The question here was which of the 11 crystals of space group I-42m reaches a bulk modulus of 124 GPa to within 1 GPa. I used PET-OMat-S in UPET 0.3.1 and calculated the candidates one after the other.

I started from earlier calculations of the mean nearest-neighbour distance, which I collected for all candidates in this table:

```
candidate	mean nearest-neighbour distance (Å)
Na3BiO4	2.1558
Ga2CdSiAs4	2.4530
Mg2GaCuSe4	2.4927
Al4Ga4P3N5	2.0495
In4SbAsP2	2.6444
HfCoCu2Se4	2.4367
In2CdSnP4	2.5606
LiGa2CuTe4	2.6277
Li2Cu2MoS4	2.3423
GaAgHg2Te4	2.7513
Mg2AlCuSe4	2.4702
```

Among crystals of space group I-42m, a larger mean nearest-neighbour distance mostly goes with a lower bulk modulus, according to earlier results. This helped me decide which candidate to try. The search started with Na3BiO4, whose bulk modulus turned out to be 40 GPa. This was too low, so I chose a crystal with a smaller mean nearest-neighbour distance next: Al4Ga4P3N5, whose mean nearest-neighbour distance is 2.0495 Å. It gave 124 GPa. So this is the crystal I was searching for, and I stopped at this point.